## Solution: a crystal among crystals of three elements with a set minimum direct gap

We search 14 crystals of three elements for a minimum direct gap of 3.34 eV, allowing 0.30 eV. The candidates are calculated one after another with G0W0@PBE, using VASP. Before these calculations, the structures had been relaxed with r2SCAN.

Below, each candidate is listed with its mean atomic mass, which is known beforehand.

| candidate | structure | mean atomic mass (u) |
|---|---|---|
| Ga2AsP | Cm | 61 |
| MgZn3O4 | Amm2 | 36 |
| Al5BN6 | P3m1 | 19 |
| Sc3AlN4 | P-43m | 27 |
| NbO2F | P4/mmm | 36 |
| Na4Br3Cl | Pm-3m | 46 |
| KClO3 | R3m | 25 |
| K2SiF6 | Fm-3m | 24 |
| Mg4CBr4 | I4/mmm | 48 |
| GaHO2 | Pmn2_1 | 26 |
| HfSn3O8 | P-42m | 55 |
| ZrHfO4 | P4/mmm | 56 |
| YTaO4 | P-4m2 | 56 |
| Al2SbAs | P-4m2 | 63 |

In crystals of three elements, as earlier results show, the minimum direct gap is mostly smaller where the mean atomic mass is higher. This points to which candidate to take.

For the first candidate, Ga2AsP, the calculation gives 1.92 eV. The result is below the target. We therefore turn to a crystal with a lower mean atomic mass, namely HfSn3O8 (55 u), and obtain 3.00 eV. The value falls short of the target, which points to a crystal with a lower mean atomic mass. Mg4CBr4 has 48 u, and its calculation gives 1.58 eV. The rule of thumb fails for Mg4CBr4, whose result moved away from the target. So the mean atomic mass is not the whole story. We continue the search. Since the value is too low, we choose MgZn3O4, whose mean atomic mass is lower, at 36 u. Its result is 2.80 eV. From a straight line through the two latest results, we expect the target near a mean atomic mass of 31 u. The nearest remaining candidate is Sc3AlN4, with 27 u, which gives 3.50 eV. This is the crystal we were looking for, so the search ends here.